Calculations with vdW-DF3-opt1 in Quantum ESPRESSO 7.5 tell us at which strain along [001] under uniaxial stress the volume per atom of Nb2O5 (C2/m) equals 14.08 Å³ within 0.02 Å³. Only the settings -1.2, 0, +1.2 and +2.4 % are available for a run, and the search stays within them.

The first run, at 0 %, gives 13.98 Å³.
At this point the value is too low. The next run uses +1.2 %, because stretching a crystal usually gives it more volume, and it gives 14.09 Å³.
The result falls within the tolerance, which completes the search.